Here we search 8 crystals with the antifluorite structure for a Debye temperature of 309.42 K. The tolerance is 10.00 K. We calculate one candidate after the other with PBEsol in the unnamed code. The mean atomic mass is already known for every candidate. Here it is:

```
candidate  mean atomic mass (u)
Ga2Pt                    111.51
Co2B                      42.89
Zn2Ge                     67.80
Cd2Si                     84.30
Mg2Ge                     40.41
In2Ir                    140.62
In2Cd                    114.02
Al2Co                     37.63
```

Earlier results give us a rule of thumb for crystals with the antifluorite structure. When the mean atomic mass is higher, the Debye temperature is mostly lower. This guides which candidate we try.

We begin with Zn2Ge and get 198.46 K.

We are below the target. So we look for a lower mean atomic mass. Al2Co, at 37.63 u, gives 478.27 K.

This is too high, so we go to a crystal with a higher mean atomic mass. That is Co2B, with 42.89 u. Its result is 460.83 K.

So far the results point to a window. The wanted crystal should have its mean atomic mass between 42.89 u and 67.80 u. That follows from the data and from the rule we searched by. But no untried candidate sits in that window, so the search closes empty. Closest so far: Zn2Ge, with 198.46 K.